**Selection of a crystal with a target band gap from crystals of space group R3m that contain nitrogen**

Among 8 crystals of space group R3m that contain nitrogen, a crystal is sought whose band gap equals 0.96 eV to within 0.10 eV. Candidates are calculated one after the other with PBE in VASP 6.6.1. The crystal structures used here had previously been relaxed with PBEsol.

The table below lists the candidates together with their mean atomic masses, which are already known.

| candidate | mean atomic mass (u) |
|---|---|
| AlInAsN | 58 |
| AlB4N5 | 14 |
| AlBN2 | 16 |
| Ge2SiN4 | 33 |
| GaInAsN | 68 |
| B4As2PN | 30 |
| InB4N5 | 23 |
| LaN3O6 | 28 |

In earlier results for crystals of space group R3m that contain nitrogen, the mean atomic mass and the band gap mostly move in opposite directions: a higher mean atomic mass goes with a smaller band gap. This is used to select candidates.

The search begins with AlBN2, which gives 3.14 eV.

The result lies above the target. Moving to a higher mean atomic mass, the next candidate is AlInAsN, at 58 u, and it gives 0.00 eV.

Since the value is too low, a candidate with a lower mean atomic mass follows, namely Ge2SiN4 with 33 u. The calculation gives 2.04 eV.

After three runs, no crystal satisfying the criterion has been found. The results obtained and the rule that directed the search indicate a mean atomic mass in the range from 33 u to 58 u for the wanted crystal. No candidate that has not yet been tried lies in this range. The nearest value recorded is 0.00 eV, for AlInAsN.